We want the biaxial strain in the (110) plane at which Sr2TiO4 (I4/mmm) has an in-plane stress of -2.6 GPa, give or take 0.5 GPa. To find it we run PW91 calculations with SIESTA. Now, runs can be done at -2, -1, +1 and +2 %, but not at any other setting.

Our opening run at +2 % yields 4.7 GPa. What we have so far is too high. Physics helps here: more stretching needs more tensile stress. Following that, the next setting is +1 %, and it gives 2.5 GPa. A straight line through the last two runs reaches the target at about -1.3 %. The nearest setting we can use is -1 %, and it gives -2.7 GPa. That result is within the tolerance, and the search ends.